The minimum optical phonon frequency of ZrO2 (fluorite) as a function of pressure, and where it meets the target

For ZrO2 (fluorite), we look for the pressure that brings the minimum optical phonon frequency to 233.8 cm⁻¹, allowing a tolerance of 1.0 cm⁻¹. Each run is a calculation with PBE in VASP. We should keep in mind that runs can only be made at the following settings: 0, 1.5, 3 and 6 GPa.

The first calculation is done at 0 GPa. It gives 219.7 cm⁻¹. The first run used a setting at one end of the available range, and its value came out too low. Only settings on one side remain, so the next run uses 1.5 GPa. It gives 227.0 cm⁻¹. Treating the last two runs as lying on a straight line, the target falls at about 2.9 GPa. At 3 GPa, the nearest available setting, we find 234.0 cm⁻¹. This is within the tolerance, and the search is complete after three runs.